Share of Se replaced by S as a control parameter for the lattice parameter b of CdPbTeSe (R3m)

For CdPbTeSe (R3m), the share of Se replaced by S required to bring the lattice parameter b to 4.29 Å, within 0.01 Å, was established by a series of SevenNet-0 calculations with SevenNet 0.13.0. Only the settings 0, 33.3, 66.7 and 100 % could be sampled in the calculations.

A value of 4.35 Å resulted from the initial run at 0 %. The first run sat at the edge of the available settings and exceeded the target. The search therefore moved inward to 66.7 %, where the result was 4.28 Å.

This is within the tolerance, and the search was therefore ended. Interpolation between the runs places a value of exactly 4.29 Å at about 57.2 %.